# Finding the strain along the line at right angles to a shortest lattice vector under uniaxial stress at which InSe (single layer) reaches a target electron affinity

The electron affinity of InSe (single layer) depends on the strain along the line at right angles to a shortest lattice vector under uniaxial stress. Using PBE in GPAW, we search for the setting that brings it to 4.552 eV, within 0.008 eV. Each run must use one of the following settings: -1.2, 0, +1.2 and +2.4 %.

We begin at 0 % and obtain 4.497 eV. The result falls short of the target. With only one run, the direction is not yet known, so -1.2 % is tried next, giving 4.448 eV. From the last two runs, a linear estimate gives about +1.3 %. The next run is made at +1.2 %, the setting closest to it, with the result 4.550 eV. With this value the target of 4.552 eV is met within the tolerance, and the search is finished.